We determine, through calculations with LDA in SIESTA, the strain along [11-20] under uniaxial stress at which the volume per atom of WS2 (P6_3/mmc) equals 17.171 Å³ within 0.020 Å³. Runs were possible at -1, 0, +1 and +2 % and at no other settings, which limits the question to these points.

At 0 %, the initial run gives 16.959 Å³. The value so far was too low. Because stretching a crystal usually gives it more volume, the next run used +2 %, which gave 17.169 Å³. This meets the target of 17.171 Å³ within the tolerance, and the search stops.